The task is to find, among 12 crystals of space group Pm, a crystal whose effective electron mass is 0.225 mₑ to within 0.010 mₑ. The effective electron mass is computed with PBEsol in VASP 6.6.1, one crystal after another. The band gap of every candidate is already known from previous calculations. The values are collected here:

```
candidate,band gap (eV)
Al6Sb4AsP,0.50
Zn3CdSeS3,1.50
ScGaInN3,1.03
AlGaIn5BP8,0.45
Y6ZnSiN8,1.25
Ga7BP8,0.92
Si5PbN8,1.58
Al2GaInSeS5,0.83
Al2In2AsP3,0.93
SiGeSn4N8,0.83
GaIn2BN4,0.70
ZrSiGe2O8,1.53
```

Earlier results for crystals of space group Pm show that those with a larger band gap mostly have a larger effective electron mass. We use this to decide which candidate to try next.

1. Starting with Ga7BP8, we find an effective electron mass of 0.259 mₑ.
2. The value exceeds the target. Next is Al2GaInSeS5, with a smaller band gap, namely 0.83 eV. The calculation gives 0.363 mₑ.
3. The value for Al2GaInSeS5 departs from the target, contrary to the guide. The band gap is evidently not the only thing that matters, so we keep searching. As the value is above the target, AlGaIn5BP8 is tried next, having a smaller band gap (0.45 eV). It yields 0.220 mₑ.

So this is the crystal we were looking for.